# Which share of Mg replaced by Zn gives Mg2SiGeN4 (Pc) the wanted density

Goal: a density of 4.654 g/cm³ for Mg2SiGeN4 (Pc), within 0.090 g/cm³, by choice of share of Mg replaced by Zn. The runs are done with PET-MAD-S 1.6+D3(BJ) in UPET. Only the settings 0, 25, 50, 75 and 100 % are available for runs.

Starting at 100 % gives 5.583 g/cm³.

The first result, taken at an end of the range, was too high. This leaves only one direction open. Running with 50 % gives 4.706 g/cm³. The value is close enough to the target, so the search ends after two runs.